Calculations with PBEsol in VASP are used to find at which strain along a shortest lattice vector under uniaxial stress the electron affinity of TiBr2 (single layer) equals 4.01 eV, within 0.01 eV. Calculations are available only at -1.2, 0, +1.2 and +2.4 %.

At 0 %, the first calculation gives 4.04 eV. The result lies above the target. Since one run cannot show the direction, a second one is made at +2.4 %. It yields 4.10 eV.

A linear estimate from the two latest runs gives about -1.2 %. Running at -1.2 %, the closest available setting, yields 4.01 eV. The result is within the tolerance, and with that the search is complete after three runs.